Out of 10 crystals of space group Pm that contain nitrogen, one with a bulk modulus of 192 GPa is wanted, within 4 GPa. The bulk modulus of each candidate is calculated separately, with PET-MAD-S 1.6 in UPET.

Previous calculations provide the formation energy for all candidates, summarised here.

\begin{tabular}{lr}
\hline
candidate & formation energy (eV/atom) \\
\hline
Al2Ga2PN3 & -0.821 \\
Ge2SnN4 & 0.019 \\
Y2Sc3Al2InN8 & -1.574 \\
ZrSi3Ge2N8 & -0.881 \\
ZrHfCN & -1.591 \\
Al4Ga2In2As5N3 & -0.411 \\
GaIn3AsN3 & -0.054 \\
Y2Sc3InN6 & -1.667 \\
Al2Ga2SbN3 & -0.540 \\
YAl4Ga3N8 & -1.199 \\
\hline
\end{tabular}

Earlier results for crystals of space group Pm that contain nitrogen show that those with a higher formation energy mostly have a lower bulk modulus. This guides the choice of candidates. A first calculation for YAl4Ga3N8 gives a bulk modulus of 182 GPa. This is too low, so the next candidate has a lower formation energy: ZrHfCN, whose formation energy is -1.591 eV/atom. It gives 210 GPa. This is too high, so the next candidate has a higher formation energy: Y2Sc3Al2InN8, whose formation energy is -1.574 eV/atom. It gives 188 GPa. That value is close enough to 192 GPa, so this crystal is the one sought, found after three runs.